The uniaxial stress of FeNiS4 (P2/m) is to reach −2.3 GPa, within 0.2 GPa, by choice of the strain along [100] under uniaxial stress. Runs use LDA in VASP 6.6.1. The settings open to calculation are -1, -0.5, +0.5 and +1 %, and no others.

A first run at +1 % yields 2.1 GPa.

The current value is too high. It is known that more stretching needs more tensile stress. The next setting is therefore +0.5 %, giving 1.0 GPa.

The last two runs, joined by a straight line, put the target at about −1.00 %. The run at −1 %, nearest available, gives −2.2 GPa.

That is close enough to the target, so the search stops here.